This section asks which thickness of a film with (11-20) faces gives InCdSbS (R3m) an ionisation energy of 5.32 eV, within 0.03 eV, and answers it with HSEsol calculations in VASP 6.6.1. The structures entering these calculations are those obtained earlier by relaxation with r2SCAN. Calculations can be done at 4.4, 6.6, 8.8 and 11 Å and at no other setting.

The search begins at 4.4 Å, with a result of 5.82 eV. A value that is too high at the outermost setting leaves a single direction open. The search therefore continues with 8.8 Å and obtains 5.52 eV.

The last change went the right way without reaching the target. Continuing to 11 Å gives 5.31 eV. This is within the tolerance, and the search ends.